Finding the biaxial strain in the (0001) plane that gives HoB2 (P6/mmm) the wanted strain normal to the plane

Using MACE-MPA-0 in MACE, we looked for the biaxial strain in the (0001) plane at which the strain normal to the plane of HoB2 (P6/mmm) comes to 0.9 %, allowing a deviation of 0.1 %. The available runs are restricted to -2, -1, +1 and +2 %, and intermediate settings were not computed.

The first run, at +2 %, gives −0.8 %. Given that a crystal that is stretched in a plane usually gets thinner across it, a value that is too low points toward −1 %, and the run there gave 0.4 %.

A straight line through the last two runs reaches the target at about −2.2 %. The nearest available setting is −2 %, which gives 0.9 %. The target, 0.9 %, is thus reached within the tolerance after three runs, and the search ends.